The biaxial strain in the (0001) plane at which SiGe (wurtzite) reaches a given density

At what biaxial strain in the (0001) plane does the density of SiGe (wurtzite) come to 3.735 g/cm³, within 0.020 g/cm³? This is answered by calculations with r2SCAN, carried out in VASP 6.6.1. Within this data set, results can only be looked up at 0, +1.2, +2.4 and +3.6 %.

The first setting tried is 0 %, and the result is 3.929 g/cm³.
The current value is too high, and stretching a crystal usually lowers its density. The search therefore moves to +2.4 %, which gives 3.768 g/cm³.
That moved toward the target without reaching it. Going further, to +3.6 %, gives 3.689 g/cm³.
No available setting gives a result close enough to 3.735 g/cm³. The target lies between the results of two neighbouring settings, +2.4 % and +3.6 %, and neither is within the tolerance. +2.4 % comes closest, with 3.768 g/cm³. On a straight line between the two results, the target falls at about +2.9 %.